**Adjustment of share of Al replaced by Ga to reach a specified longitudinal speed of sound for AlAs (zinc blende)**

A target longitudinal speed of sound of 4.8 km/s for AlAs (zinc blende), within 0.1 km/s, is approached by varying the share of Al replaced by Ga, with each run computed using PBE in VASP 6.6.1. Only the settings 0, 25, 50, 75 and 100 % were accessible to the calculations.

An initial run at 0 % yields 5.8 km/s. The value from the first run at an extreme setting was found to be too high, which left settings on one side only. 25 % was taken next and gave 5.5 km/s. Linear estimation based on the last two runs gives a setting of about 83 %. The run at 75 %, the closest available, results in 5.0 km/s. From a straight line through the two most recent results, the target is expected at about 95 %. At 100 %, the nearest available setting, 4.8 km/s is obtained. The search is concluded at 100 %, where 4.8 km/s meets the target. Four runs were performed in total.